The aim is to find the biaxial strain in the (110) plane at which the Poisson's ratio of Si (diamond) reaches 0.229, within 0.002. This is determined with PBEsol calculations in Quantum ESPRESSO. Runs are available at -1, 0, +1 and +2 % and at no intermediate or further settings.

A first run at +2 % results in 0.202. The first run used a setting at one end of the available range, and the result was too low. Only settings on one side are therefore left, and +1 % was run next. It gave 0.216. A linear estimate based on the last two runs gives +0.1 %. This is rounded to the nearest available setting, 0 %, which gives 0.228. This meets the target within the tolerance. The search stops here, with three runs made in total.